Cs2PdI6 (I4/mmm): the thickness of a film with (100) faces required for a prescribed ionisation energy

Calculations at the PBEsol level in CP2K 2026.2 were used to locate the thickness of a film with (100) faces at which Cs2PdI6 (I4/mmm) attains an ionisation energy of 5.624 eV, to within 0.009 eV. All calculations were carried out on structures that had been relaxed beforehand using r2SCAN. Runs can be carried out only at 4.6, 9.2, 13.8 and 18.5 Å, with no intermediate settings.

A first calculation at 18.5 Å gives a value of 5.807 eV. With the first run placed at one end of the range of settings and its result too high, all remaining candidates lie on a single side. Among them, 9.2 Å comes next, and it gives 5.758 eV. The last step went in the right direction but not far enough, so we continued further to 4.6 Å, which gives 5.623 eV. This value is within the tolerance, so the search ends after three runs.